We seek, among 12 crystals that contain gallium, a crystal whose effective hole mass equals 1.20 mₑ to within 0.04 mₑ. Each candidate is computed in turn with LAK in VASP 6.6.1.

The table below lists the band gap of each candidate, known from earlier calculations.

| candidate | band gap (eV) |
|---|---|
| GaP (wurtzite) | 2.11 |
| YScGaN3 (Imm2) | 1.59 |
| Ga4As3P (Cm) | 1.30 |
| LuGaO3 (P6_3/mmc) | 3.10 |
| GaBSbP (P3m1) | 1.10 |
| YGaN2 (R-3m) | 2.16 |
| NbGaO4 (I-4m2) | 2.25 |
| GaAlAs2 (P3m1) | 1.61 |
| YSc2Ga2N5 (R3m) | 1.45 |
| Ga2In3P5 (I-4m2) | 1.61 |
| GaAgSeS (I2_12_12_1) | 1.52 |
| Al3GaSbAs3 (Ima2) | 1.05 |

Guided by earlier results for crystals that contain gallium, in which a larger band gap mostly accompanies a larger effective hole mass, the search picks candidates accordingly.

For Ga2In3P5, the first candidate, the calculated effective hole mass is 0.24 mₑ. Next is LuGaO3, whose band gap of 3.10 eV is larger. Its result is 1.21 mₑ. This identifies the crystal sought, which concludes the search.